Which pressure brings the lattice parameter c of HfAg2MoF12 (Cmmm) to 9.00 Å within 0.02 Å? Runs with rev-vdW-DF2 in CP2K answer this. The available settings are 0, 1.5, 3 and 6 GPa. No other settings can be run.

Starting at 0 GPa yields 9.45 Å. The current value is too high, and pressure usually shortens the lattice parameters. We therefore try 1.5 GPa and get 9.23 Å.

The linear estimate is about 3.1 GPa. We use 3 GPa, the nearest setting, and obtain 9.07 Å. Still short of the target. We go on to 6 GPa, which gives 8.95 Å. Neighbouring settings 3 GPa and 6 GPa bracket the target of 9.00 Å. Neither result is close enough. The nearer one is 6 GPa, with 8.95 Å. A straight line between them meets the target at about 4.7 GPa.